Among 12 crystals that contain aluminium, we look for one whose band gap comes to 2.232 eV, allowing 0.200 eV. The band gap is obtained with HSE03 in VASP, candidate by candidate. Before these calculations, all structures were relaxed with PBEsol. Each candidate's mean atomic mass is known beforehand and appears in the table below.

| candidate | mean atomic mass (u) |
|---|---|
| LaAlO3 (P-6m2) | 42.8 |
| YScAl2N4 (Pmmm) | 30.5 |
| ScAl3O6 (R3) | 22.2 |
| LuSc2AlO6 (P-6m2) | 38.8 |
| KAlTe2 (I4/mcm) | 80.3 |
| AlIn2As3 (P-3m1) | 80.2 |
| Al2Ga5SbAs6 (R3m) | 69.6 |
| Al5As3P2 (Cm) | 42.2 |
| Al2GaInTe4 (I222) | 93.6 |
| ScAl2In3N6 (Cm) | 44.0 |
| AlGaIn2SbAs3 (Pmm2) | 84.1 |
| AlGaIn2Sb3As (Cm) | 95.8 |

Among crystals that contain aluminium, a higher mean atomic mass has mostly gone together with a smaller band gap in earlier results, and the search makes use of this. We begin with Al2Ga5SbAs6, which gives 0.433 eV. With the last value too low, ScAl2In3N6 is taken next, as its mean atomic mass (44.0 u) is lower. The calculation yields 2.036 eV. With this result inside the tolerance, the search among the crystals stops here.